The goal is a formation energy of −1.981 eV/atom, within 0.100 eV/atom. The candidates are 12 crystals of three elements. We compute them one by one using r2SCAN+rVV10 in the unnamed plane-wave code.

We start from what earlier calculations give us. That is the mean nearest-neighbour distance of every candidate, listed below.

```
candidate,structure,mean nearest-neighbour distance (Å)
TaAlO4,Pc,1.86
Sb2TeSe2,R-3m,2.88
ZrHf3S8,P-3m1,2.55
Nb6PbO16,Amm2,1.97
TiPdSi,P-62m,2.50
SrNiO3,P6_3mc,2.02
ThV2H2,P6/mmm,2.05
NaAgSe,P4/nmm,2.84
BiVO4,P4/nbm,1.85
Y2CoSn8,P4/mmm,3.01
WMoO6,Pmn2_1,1.77
YTaO4,P2_1,2.04
```

Here is a rule of thumb for crystals of three elements. When the mean nearest-neighbour distance is larger, the formation energy is mostly higher, too. Earlier results support this, and we use it to choose. First up is Nb6PbO16, which gives −2.799 eV/atom. We fell short. So we pick ThV2H2, which has a larger mean nearest-neighbour distance of 2.05 Å. The result is 0.034 eV/atom. Fit a line through the two latest results. It suggests a mean nearest-neighbour distance of roughly 1.99 Å. Among the rest, SrNiO3 is closest with 2.02 Å. That gives −2.000 eV/atom. That is close enough to the target. This crystal is the one, and it took three runs to find.